Here is how I searched 10 films with (110) faces for an ionisation energy of 7.26 eV, within 0.10 eV. The runs used PBE in SIESTA, one candidate at a time. I didn't relax the structures with the method used here. They had been relaxed with PBEsol beforehand. These are the band gaps from earlier calculations, one per candidate.

| candidate | crystal structure | film | band gap (eV) |
|---|---|---|---|
| TiO2(110) | C2/m | 7.1 Å | 2.85 |
| AlGaO3(110) | C2/m | 5.8 Å | 3.07 |
| WSiO4(110) | I4_1md | 4.3 Å | 0.66 |
| BN(110) | zinc blende | 7.6 Å | 2.45 |
| VCrO4(110) | Cmcm | 13.8 Å | 0.22 |
| AlSb(110) | zinc blende | 19.6 Å | 0.63 |
| ZnSe2(110) | Pa-3 | 6.6 Å | 0.84 |
| ZnSiAs2(110) | I-42d | 7.9 Å | 0.63 |
| InP(110) | zinc blende | 8.3 Å | 1.39 |
| Sc3AlInN5(110) | I4mm | 6.7 Å | 0.99 |

For films with (110) faces, earlier results show a clear trend. A larger band gap usually means a higher ionisation energy. So I picked candidates with that in mind.

The first candidate was ZnSiAs2(110). Its ionisation energy came out at 5.06 eV. The result was below the target. So I went to a larger band gap and chose TiO2(110) (2.85 eV). That gave 7.23 eV. This one fits, so I stopped here.